Search for the strain along [110] under uniaxial stress at which VO2 (rutile) reaches a set density

At which strain along [110] under uniaxial stress does the density of VO2 (rutile) come to 4.82 g/cm³, within 0.01 g/cm³? I settle this with PBEsol calculations in Quantum ESPRESSO. The set of settings I can compute is fixed to -1.5, -0.75, 0, +0.75 and +1.5 %, and no other setting can be checked.

My first calculation is at 0 %, with a result of 4.77 g/cm³. The result so far is too low. Since stretching a crystal usually lowers its density, I move to -1.5 %, which gives 4.82 g/cm³. This is close enough to 4.82 g/cm³, so no further run is needed.